## Screening films with (11-20) faces for a target ionisation energy

The question was which of 15 films with (11-20) faces had an ionisation energy of 6.0 eV, within 0.1 eV. The ionisation energy was calculated for one candidate at a time with PBE in VASP. Values of band gap from earlier calculations were available for all candidates and are given below.

| candidate | crystal structure | film | band gap (eV) |
|---|---|---|---|
| MgZn4S5(11-20) | R3m | 5.8 Å | 2.73 |
| SnGeSiC(11-20) | R3m | 7.5 Å | 0.19 |
| Cd2AgAuSb2(11-20) | R3m | 4.7 Å | 1.23 |
| LiBiO3(11-20) | R-3c | 5.5 Å | 0.42 |
| Mg2ZnHgTe4(11-20) | R3m | 6.9 Å | 1.58 |
| NaBiF4(11-20) | R-3m | 8.2 Å | 4.32 |
| GaInP2(11-20) | R3m | 8.1 Å | 1.41 |
| Al4AsP3(11-20) | R3m | 9.8 Å | 0.94 |
| CaZn2Sb2(11-20) | P-3m1 | 9.0 Å | 0.71 |
| AlInBAs3(11-20) | P3m1 | 5.9 Å | 0.25 |
| AlGa2As2P(11-20) | P3m1 | 6.0 Å | 0.41 |
| MgCdSeS(11-20) | P3m1 | 6.3 Å | 2.26 |
| ScTlS2(11-20) | P6_3/mmc | 7.6 Å | 1.85 |
| InAs(11-20) | wurtzite | 4.4 Å | 1.80 |
| Si2GeSnC2(11-20) | P3m1 | 3.5 Å | 0.58 |

For films with (11-20) faces, earlier results indicated that the ionisation energy was mostly higher where the band gap was larger. This rule guided the search.

The calculation for NaBiF4(11-20), the starting candidate, gave 6.6 eV.

A candidate with a smaller band gap was needed because the result was too high. MgCdSeS(11-20), with 2.26 eV, gave 6.0 eV.

As this crystal met the target of 6.0 eV, it was taken as the result of the search.